Which of the 10 crystals with the wurtzite structure has a longitudinal speed of sound of 7.69 km/s, to within 0.20 km/s? The longitudinal speed of sound is calculated for one candidate at a time with PET-MAD-S 1.6 in UPET.

Values of mean nearest-neighbour distance from earlier calculations are available for all candidates:

```
candidate	mean nearest-neighbour distance (Å)
InSb	2.8312
MgSe	2.5779
HgTe	2.8402
ZnTe	2.6458
MgTe	2.8000
WC	1.9814
BeTe	2.4517
SiC	1.8852
SiSn	2.6090
GeSn	2.6614
```

The search draws on a trend seen in earlier results for crystals with the wurtzite structure, where a larger mean nearest-neighbour distance mostly comes with a lower longitudinal speed of sound. We begin with MgTe, which gives 3.77 km/s. As the value falls short of the target, a crystal with a smaller mean nearest-neighbour distance is chosen next. This is BeTe, at 2.4517 Å, and the result is 4.54 km/s. Since the value is too low, WC is tried next because of its smaller mean nearest-neighbour distance of 1.9814 Å. Its result is 4.89 km/s. The last result is short of the target, so the search moves to SiC, which has a smaller mean nearest-neighbour distance (1.8852 Å). It returns 11.64 km/s. The search ends here without a match. On the basis of the results so far and the rule guiding the search, the wanted crystal should have a mean nearest-neighbour distance between 1.8852 Å and 1.9814 Å, but none of the candidates not yet calculated falls in that range. The closest result was that of WC, at 4.89 km/s.